We look for the share of S replaced by Te that brings the lattice parameter b of NbW3Se4S4 (single layer) to 11.6022 Å within 0.0300 Å, calculating with r2SCAN in VASP 6.6.1. Calculations are available only at the following settings: 0, 25, 50, 75 and 100 %.

Starting at 0 %, the result is 11.4194 Å. At the outer end of the range, the first run fell short of the target. This leaves one direction open, and the protocol continues with 25 %. The value obtained there is 11.5818 Å. That is within the tolerance, and no further run is needed.